Question: at what pressure is the mean nearest-neighbour distance of SiGeO4 (P2_1) equal to 1.643 Å, within 0.001 Å? Method: CHGNet 0.3.0 calculations with the chgnet package. The choice is limited to 0, 2, 4 and 8 GPa, the only settings at which runs can be made.

The first run, at 0 GPa, gives 1.645 Å. So far the result is too high. We know that pressure usually brings the atoms closer together, so we move to 2 GPa and get 1.643 Å. The result is within the tolerance, so no more runs are needed. The search took two runs.